Finding the pressure at which ZrTi2VSi4 (Pmmm) reaches a chosen density

The aim here is a density of 5.090 g/cm³ for ZrTi2VSi4 (Pmmm), accurate to 0.020 g/cm³, and the setting to vary is the pressure. All runs use r2SCAN in the unnamed plane-wave code. The calculations are limited to a fixed set of settings, namely 0, 3, 6 and 12 GPa, and no values in between are available.

The first calculation is done at 0 GPa. It gives 4.884 g/cm³.

The value so far is too low. Since pressure raises the density, the next setting should lie on the side this indicates, and so we take 6 GPa, which gives 5.090 g/cm³. The result is close enough to the target of 5.090 g/cm³, and no further runs are needed.